The aim is to find the biaxial strain in the (001) plane that brings the mean nearest-neighbour distance of ZnSe (zinc blende) to 2.4803 Å, within 0.0010 Å. We answer this with PET-MAD-S 1.6 in UPET. The available settings are limited to 0, +1.2, +2.4 and +3.6 %.

At 0 %, the first calculation yields 2.4532 Å. The current value is too low. Since stretching a crystal usually moves its atoms apart, the next run uses +1.2 % and gives 2.4624 Å.

A straight line through the last two runs reaches the target at about +3.5 %. The nearest available setting is +3.6 %, which gives 2.4808 Å. This satisfies the tolerance, and the search concludes.